## Uniaxial strain along x and the band gap of GaN (wurtzite)

At which uniaxial strain along x does the band gap of GaN (wurtzite) reach 1.68 eV, within 0.01 eV? Calculations with PBEsol in the unnamed plane-wave code answer this. The available settings are 0, +0.6, +1.8, +2.4 and +3 %. No others can be used.

The search begins at 0 %, with a result of 1.88 eV. The search started from an extreme setting. That run gave a value that was too high. All remaining settings therefore lie on one side. The next choice was +1.8 %, which gave 1.74 eV.

Drawing a straight line through the last two results gives about +2.57 %. The run at +2.4 %, the nearest setting, yields 1.69 eV. This is within the tolerance, and the search ends.